The task is to find the pressure at which K2S (antifluorite) has a mean nearest-neighbour distance of 3.0891 Å, within 0.0100 Å. I use PBEsol calculations in VASP for it. I can run the calculations at 0, 2, 4, 6 and 8 GPa and at no other settings.

My first run is at 8 GPa. It gives 2.9393 Å.

At this point the result is too low, and pressure usually brings the atoms closer together. That points to 6 GPa, and the run there gives 2.9806 Å.

The linear estimate from the last two runs puts the target at about 0.7 GPa. At 0 GPa, the closest setting I can use, the value is 3.1798 Å.

From the last two runs, a linear estimate gives about 2.7 GPa. The nearest available setting is 2 GPa, and there I get 3.0933 Å.

This meets the target 3.0891 Å within the tolerance, so no further runs are needed.